Calculations with PET-MAD-S 1.6 in UPET are used to find, among 8 crystals of space group P4/mmm that contain germanium, a crystal whose shear modulus equals 134.6 GPa to within 2.0 GPa. Only one candidate is calculated at a time. For each candidate, the formation energy has been obtained in earlier calculations. These values are collected in the table below.

```
candidate   formation energy (eV/atom)
CsGeI2F                        -1.4853
Sr6GeSN2                       -1.0020
TaNbGe2                        -0.0455
CuGePF                         -0.5758
TaWGe4                          0.0109
Cs2GeSnI6                      -1.1323
Cs2GeSnCl6                     -1.5784
Cs2GeSnBr6                     -1.4064
```

In earlier results for crystals of space group P4/mmm that contain germanium, the formation energy and the shear modulus mostly increase together. This relation, limited to crystals of space group P4/mmm that contain germanium, served as a guide in the search. The first candidate is CsGeI2F, for which a shear modulus of 14.5 GPa is obtained. This result is too low, so a crystal with a higher formation energy is taken next: TaWGe4, with a formation energy of 0.0109 eV/atom. It gives 134.5 GPa. As this value lies within the tolerance of the target, the search among the crystals was concluded with this candidate.